Target: a Fermi velocity of 6.50 ×10⁵ m/s ± 0.02 ×10⁵ m/s for MoB2 (P6/mmm). Runs with PBEsol in GPAW 26.7.0 vary the pressure until the target is met. Runs are possible only at 0, 5, 10, 15 and 20 GPa.

We start at 20 GPa and get 6.91 ×10⁵ m/s. The first run uses the setting at one end of the range and gives a value that is too high. Only settings on one side remain, so 10 GPa comes next. It gives 6.71 ×10⁵ m/s. The last two runs, joined by a straight line, point to about −0.5 GPa. The next run, at 0 GPa, the nearest available setting, gives 6.49 ×10⁵ m/s. That is within the tolerance. The search ends after three runs.